# Which of the crystals that contain indium has the wanted estimated Vickers hardness?

The task: find, among 13 crystals that contain indium, a crystal whose estimated Vickers hardness is 3.1 GPa, within 0.3 GPa. Each candidate gets its own PBEsol calculation in VASP 6.6.1.

We already know the mean nearest-neighbour distance of each candidate from previous calculations. The values are as follows.

```
candidate	structure	mean nearest-neighbour distance (Å)
AlIn4Sb5	I-4m2	2.78
AlIn5As6	Pmm2	2.58
Al2In3SbAs4	Cm	2.55
AlIn3Sb2P2	R3m	2.61
InSb	wurtzite	2.82
AlGaIn2N4	P-42m	1.98
AlGa3InP5	R3m	2.37
InBAsP	Pmn2_1	2.12
AlIn4As3P2	C2	2.49
Al2InSb2As	Cm	2.57
Al2InAs2N	I-4m2	2.25
InB2P3	I-4m2	2.09
In3Sb2P	Imm2	2.64
```

Earlier results on crystals that contain indium point to a trend: where the mean nearest-neighbour distance is larger, the estimated Vickers hardness is mostly lower. This trend guides the choice.

The first candidate is Al2InAs2N. It gives 5.3 GPa. Since the value lies above the target, we move to a larger mean nearest-neighbour distance and take AlGa3InP5, at 2.37 Å. It yields 6.9 GPa. The result for AlGa3InP5 moves away from the target, against the rule of thumb, so the mean nearest-neighbour distance does not decide everything. Since the value lies above the target, we move to a larger mean nearest-neighbour distance and take AlIn4Sb5, at 2.78 Å. It yields 3.2 GPa. That value matches the target, 3.1 GPa, and the search ends after three runs.